The aim was to find, among 13 crystals of space group Pm, one whose minimum optical phonon frequency is 82.12 cm⁻¹ to within 3.00 cm⁻¹, calculating candidates one after another with PET-MAD-S 1.6 in UPET 0.3.1.

Earlier calculations give the bulk modulus of each candidate, listed below.

| candidate | bulk modulus (GPa) |
|---|---|
| Zr5Hf3Si8 | 132.1 |
| Si5GeSnC5 | 168.0 |
| Pd2Te2SeS | 52.0 |
| Al2InSbN4 | 137.7 |
| Y2GaBAs4 | 72.9 |
| HfNb3Si2Ge2 | 160.0 |
| ZnCd3Te4 | 39.8 |
| Cd4Te2SeS | 43.8 |
| CuAg5Ge2 | 93.6 |
| NbW2CN2 | 289.5 |
| TaNb3Si3Ge | 166.4 |
| ZrSi5Ge4C2 | 91.6 |
| Pt2WMo | 273.4 |

In earlier results for crystals of space group Pm, the minimum optical phonon frequency was mostly higher where the bulk modulus was higher. The search uses this as a guide.

For NbW2CN2, the first candidate, the minimum optical phonon frequency is 131.35 cm⁻¹.

Since the result is too high, we chose Si5GeSnC5, whose bulk modulus is lower at 168.0 GPa, and obtained 83.90 cm⁻¹.

The target, 82.12 cm⁻¹, is thus matched within the tolerance, and the search ends with this crystal after two runs.